Our target is a film height of 5.841 Å for CrCoS2Br2 (single layer), within 0.006 Å. We vary the strain along a shortest lattice vector under uniaxial stress and calculate each setting with MACE-MPA-0 in MACE. We treat the settings as a discrete list: -2, -1, 0, +1 and +2 %. A run at any value outside this list is not possible.

We begin at 0 %, which gives 5.873 Å. The value lies above the target. A single run gives no direction, so we add a second run at -2 %, which gives 5.930 Å.

We fit a straight line to the last two runs and read off about +1.1 %. The run at +1 %, nearest to that, gives 5.845 Å. That value lies close enough to the target, 5.841 Å, and we stop after three runs.